# Finding a crystal with a wanted ionisation energy among sheets that contain bromine

Using GPAW 26.7.0 with PBE, the ionisation energy is calculated for one candidate at a time, to find which of 8 sheets that contain bromine has a value of 6.015 eV, within 0.030 eV. The following table shows the band gap of the candidates, which is known from earlier calculations.

| candidate | band gap (eV) |
|---|---|
| Hg2Br3Cl | 2.936 |
| ZrBrN | 1.810 |
| MgSnI4Br2 | 1.270 |
| TiCdBr6 | 1.472 |
| MnCu2Br6 | 0.151 |
| BiBr3 | 2.968 |
| Cd2Br3Cl | 3.276 |
| Hg2SnBr6 | 1.665 |

Among sheets that contain bromine, a larger band gap has mostly been found together with a higher ionisation energy in earlier results, so this helped decide which candidate to try next.

For the first candidate, ZrBrN, the calculated ionisation energy is 6.467 eV.

This is too high, so the next candidate has a smaller band gap: MgSnI4Br2, with 1.270 eV. It gives 6.580 eV.

Against the rule of thumb, MgSnI4Br2 gives a value further from the target. So the band gap is only a rough guide, and more candidates are tried. Since the result is above the target, a crystal with a smaller band gap is chosen next. This is MnCu2Br6, whose band gap is 0.151 eV, and it gives 6.013 eV.

This matches the target of 6.015 eV within the tolerance, so the search among the crystals ends here.